## Target band gap: a search across crystals that contain hafnium

The aim of this search is a band gap of 2.896 eV within 0.200 eV among 10 crystals that contain hafnium. The band gap of each candidate was calculated individually with r2SCAN in VASP. For reference, the candidates and their formation energy, known from earlier calculations, are:

| candidate | formation energy (eV/atom) |
|---|---|
| Hf5C2N3 (R-3m) | -1.73 |
| ZrHfPb2O6 (P4/mmm) | -2.79 |
| BaCaHf2O6 (Pmm2) | -3.68 |
| Ba2SrHf3O9 (Cmmm) | -3.74 |
| Hf3Cr3C4 (P3m1) | -0.42 |
| ZrHfTi2O8 (C222) | -3.57 |
| Hf4BC3 (Pm-3m) | -0.98 |
| Hf3SnPb2O9 (P4/mmm) | -2.76 |
| HfNb2CN2 (P-3m1) | -1.25 |
| Zr3HfC4 (Pm-3m) | -1.10 |

In earlier results for crystals that contain hafnium, the ones whose formation energy is higher mostly have a band gap that is smaller. This trend, which I apply only within crystals that contain hafnium, guided the choice.

For the first candidate, BaCaHf2O6, the calculation gives 4.188 eV.

The value is above the target. Moving to a higher formation energy, I calculated ZrHfPb2O6, whose formation energy is -2.79 eV/atom, and found 2.873 eV.

The search therefore ends here, with this crystal as the one sought.